Search among crystals of space group I-4 for a specified band gap

We sought, among 12 crystals of space group I-4, a crystal with a band gap of 3.83 eV, within 0.20 eV. The band gap was calculated for one candidate at a time with LDA in SIESTA. Earlier calculations provide the volume per atom for every candidate. These values are collected in the following table.

```
candidate    volume per atom (Å³)
ZrHfGe2O8                    10.1
In2AgAuS4                    23.3
Sr2WMoO8                     13.9
ZnAlGaSe4                    23.1
Ga2CdTe4                     30.6
LiGeBSe4                     21.9
ZnAl2Se4                     23.1
LiGeBS4                      18.3
LiGeBO4                       9.7
ZnGa2Se4                     22.8
AgAuHgSiTe4                  29.5
Zn2GeSnAs4                   23.6
```

For crystals of space group I-4, earlier calculations indicate that the band gap is mostly smaller where the volume per atom is larger. This relation informed the order in which candidates were examined.

The first candidate is ZnAl2Se4, for which the band gap comes out at 2.30 eV.

Since the result is too low, a candidate with a smaller volume per atom was selected, namely LiGeBS4 (18.3 Å³), which gives 2.28 eV.

Contrary to the expected trend, LiGeBS4 moves the result away from the target, so the volume per atom cannot be the sole guide. Being below the target, this result points to a smaller volume per atom. ZrHfGe2O8, with 10.1 Å³, was therefore calculated next and gives 3.90 eV.

Its value matches the target of 3.83 eV within the tolerance, so this is the crystal being looked for.